I ask at which pressure the volume per atom of NiSi (Pnma) reaches 12.20 Å³, within 0.01 Å³, and answer it with PBE calculations in the unnamed plane-wave code. Only the settings -1, 0, 0.3, 0.7, 1.5, 3, 5, 7.5 and 10 GPa are open to calculation.

A first calculation at 5 GPa yields 11.88 Å³. Because pressure lowers the volume per atom, a value that is too low tells me which side to search. I choose 1.5 GPa and obtain 12.12 Å³.

Drawing a straight line through the two latest results, I expect the target at roughly 0.33 GPa. The nearest setting I can use is 0.3 GPa. It gives 12.20 Å³. This result lies close enough to 12.20 Å³, and the search ends after three runs.

For reference, here are all the runs described so far, in the order they were made.

| pressure (GPa) | volume per atom (Å³) |
|---|---|
| 5 | 11.88 |
| 1.5 | 12.12 |
| 0.3 | 12.20 |